At which thickness of a film with (001) faces does the mean nearest-neighbour distance of HfC (rock salt) reach 2.277 Å, within 0.001 Å? We answer this with PBE calculations in VASP 6.6.1. Runs are possible only at 7, 11.6, 16.3 and 20.9 Å, so the answer is limited to these settings.

Starting from 7 Å, the calculation returns 2.273 Å. Run one was made at the edge of the available settings. Its value was too low, which leaves settings on one side only. Setting 16.3 Å comes next and gives 2.283 Å.

Since the target falls between the values at 7 Å and 16.3 Å, the next run is at 11.6 Å. The result is 2.277 Å. The result is close enough to 2.277 Å, and no further runs are needed.